Searching crystals of space group P3m1 that contain selenium for a desired band gap

Among 10 crystals of space group P3m1 that contain selenium, we look for one with a band gap of 1.13 eV, within 0.08 eV, calculating the band gap with r2SCAN in GPAW for one candidate at a time. The crystal structures had been relaxed with PBE before these calculations.

The table below gives the mean atomic mass of each candidate, which is known beforehand.

\begin{tabular}{lr}
\hline
candidate & mean atomic mass (u) \\
\hline
ZnCd2SeS2 & 72.2 \\
Zn6TeSe4S & 72.3 \\
Mg3Se2S & 43.8 \\
Cd3SeS2 & 80.1 \\
Cd6TeSe4S & 95.8 \\
MgZnSe2 & 61.9 \\
ZnCdSe2 & 83.9 \\
Hg3SeS2 & 124.1 \\
Hg3TeSeS & 140.1 \\
Hg6TeSe4S & 139.9 \\
\hline
\end{tabular}

For crystals of space group P3m1 that contain selenium, earlier results indicate that the band gap is mostly smaller where the mean atomic mass is higher. We rely on this when choosing candidates. We begin with Hg3TeSeS, whose band gap comes out at 0.00 eV. Since the value is too low, the next candidate should have a lower mean atomic mass. We chose Cd6TeSe4S, with 95.8 u, and found 0.36 eV. Being below the target, this calls for a candidate with a lower mean atomic mass. ZnCd2SeS2, at 72.2 u, gives 1.48 eV. The last two results, joined by a straight line, suggest a mean atomic mass of about 79.6 u. Among the remaining crystals, Cd3SeS2 with 80.1 u is closest. Its result is 1.08 eV. This is close enough to 1.13 eV to satisfy the tolerance, and we take this crystal as the result.